At what biaxial strain in the (110) plane does the volume per atom of ZrHfTi2O8 (P-4m2) come to 12.67 Å³, within 0.01 Å³? Calculations with PBEsol in VASP provide the answer. Only a fixed set of settings could be run, namely -2.4, -1.6, -0.8 and 0 %.

A first run at −0.8 % resulted in 12.59 Å³. It is known that stretching a crystal usually gives it more volume. Because the current value was too low, this pointed to 0 % as the next setting, and the run there gave 12.67 Å³. Since this value lies within the tolerance, no further runs were needed, and the search took two runs in total.